Calculations with PET-OMat-S, run in UPET 0.3.1, are used here to find which of 14 crystals that contain silicon has a bulk modulus of 267 GPa, within a tolerance of 3 GPa, testing one candidate at a time.

For each of the candidates, the volume per atom is known from previous calculations:

```
candidate       structure  volume per atom (Å³)
CoNiSi       half-Heusler                  12.8
Co4SiGe3               R3                  12.1
SiO2             P4_2/mnm                   8.0
ZrHf3Si6Ge2            C2                  16.8
Mn4FeRh7Si4         P-43m                  13.1
Zr3Ru2WSi3           Amm2                  16.3
Si7Sn               P-4m2                  22.1
VPdSiGe                Pm                  15.2
NiMoSi       half-Heusler                  14.5
Ru2SiGe            Pmn2_1                  14.3
TiSi4C5               R3m                  11.0
Zr2HfTiSi4             Pm                  16.9
HfNiSiGe           P2_1/m                  16.6
TaVSi4               C222                  13.8
```

Previous results for crystals that contain silicon point to a pattern. Those with a larger volume per atom tend to have a lower bulk modulus, and this pattern steers the search.

First in line is VPdSiGe, with a result of 137 GPa. To bring the value up toward the target, we take SiO2, with a smaller volume per atom of 8.0 Å³. Its result is 266 GPa. This result is within the tolerance, and so this crystal is the answer to the search.